**Finding, among lithium vacancies, a crystal that meets a required defect formation energy**

Which of 15 lithium vacancies has a defect formation energy of 3.761 eV, within 0.100 eV? Calculations with PET-OMat-S in UPET answer this, one candidate at a time.

As a starting point, the following table lists the outward shift of the neighbours for each candidate, as known from earlier calculations.

| candidate | crystal structure | defect | mean outward shift of neighbours (Å) |
|---|---|---|---|
| LiTiO2 | I4_1/amd | Li vacancy, cell of 31 atoms | 0.054 |
| Li2HgI4 | P-42m | Li vacancy, cell of 27 atoms | -0.059 |
| Li8PbO6 | R-3 | Li vacancy (3-fold site), cell of 29 atoms | 0.174 |
| LiAl2Ir | Heusler | Li vacancy, cell of 31 atoms | -0.104 |
| LiGdSe2 | R-3m | Li vacancy, cell of 27 atoms | 0.096 |
| LiMnAs | P4/nmm | Li vacancy, cell of 23 atoms | 0.011 |
| LiAg | P3m1 | Li vacancy (site 1 of 2), cell of 35 atoms | -0.030 |
| LiInSnO4 | Pmc2_1 | Li vacancy, cell of 27 atoms | 0.110 |
| LiO | P6_3/mmc | Li vacancy (site 2 of 2), cell of 31 atoms | 0.017 |
| Li2ReCl6 | – | Li vacancy, sheet, cell of 35 atoms | 0.061 |
| Li2Si | R-3m | Li vacancy (13-fold site), cell of 23 atoms | -0.040 |
| LiCu3 | I4/mmm | Li vacancy, cell of 31 atoms | -0.042 |
| Li3BS3 | Pnma | Li vacancy (site 2 of 2), cell of 27 atoms | 0.072 |
| LiPd2Ge | Heusler | Li vacancy, cell of 31 atoms | -0.047 |
| Li2Ga | Cmcm | Li vacancy (14-fold site), cell of 35 atoms | -0.131 |

For lithium vacancies, earlier results suggest a simple guide: a larger outward shift of the neighbours usually comes with a higher defect formation energy. The choice of candidates follows this rule.

The search starts with the Li vacancy in LiTiO2, and the result is 1.482 eV. Being too low, this points towards a larger outward shift of the neighbours. The candidate the Li vacancy in Li8PbO6, with an outward shift of the neighbours of 0.174 Å, gives 3.739 eV. This meets the target 3.761 eV within the tolerance, and the search among the crystals concludes after two runs.